### Adjusting biaxial strain in the (001) plane to reach a target effective electron mass in HfCl4 (P2/c)

This search looks for the biaxial strain in the (001) plane that brings the effective electron mass of HfCl4 (P2/c) to 2.57 mₑ within 0.01 mₑ. All runs use rev-vdW-DF2 in Quantum ESPRESSO. At present, the calculations can be carried out at -2, -1, 0, +1 and +2 % only.

The search begins at 0 %, which gives 2.52 mₑ. Since the value is too low and a single run gives no direction, +1 % is tried next, with a result of 2.57 mₑ. That is close enough to 2.57 mₑ, and the search stops after two runs.